Choice of pressure to reach a specified volume per atom for ErSc (WC type)

Using the unnamed code with PBEsol, a series of runs is made to locate the pressure at which the volume per atom of ErSc (WC type) matches 24.0 Å³ to within 0.2 Å³. The set of permitted settings is limited to 0, 2, 4 and 6 GPa, and any run must use one of these.

The first run, at 0 GPa, gives 26.4 Å³.

The value so far is too high. Since pressure lowers the volume per atom, the next setting lies on the side this indicates, and 4 GPa gives 24.0 Å³. The target is reached to within tolerance, and the search ends.